# Selection of a crystal by band gap from crystals of space group R3

One candidate at a time, RPBE calculations in GPAW 26.7.0 give the band gap of 13 crystals of space group R3, until one reaches 3.046 eV within 0.100 eV. The underlying structures come from a prior relaxation with PBE.

Known values of the mean atomic mass for the candidates:

```
candidate,mean atomic mass (u)
Zr3Ge3N8,43.1
KLiTaNbO6,41.6
Li2TaNbS6,48.0
LuAlBi2O6,71.6
MgTeO,56.0
ScAl2BiO6,40.4
HfTiInCuO6,50.1
Mg2SiSnO6,29.1
LuAlGa2O6,43.7
HfTiAlCuO6,41.3
Mg2ZrSiO6,26.4
LaFe2BiO6,55.6
Zr3Si3N8,33.6
```

In crystals of space group R3, earlier results link a higher mean atomic mass mostly to a smaller band gap. This trend guides which candidate comes next. First, Mg2ZrSiO6 is calculated: 4.747 eV. Since the value exceeds the target, KLiTaNbO6 follows, with a higher mean atomic mass (41.6 u) and a result of 2.695 eV. The last two results, joined by a straight line, point to a mean atomic mass of about 39.0 u. The nearest candidate left is ScAl2BiO6 (40.4 u), which gives 3.031 eV. This crystal satisfies the target within tolerance and is the one sought.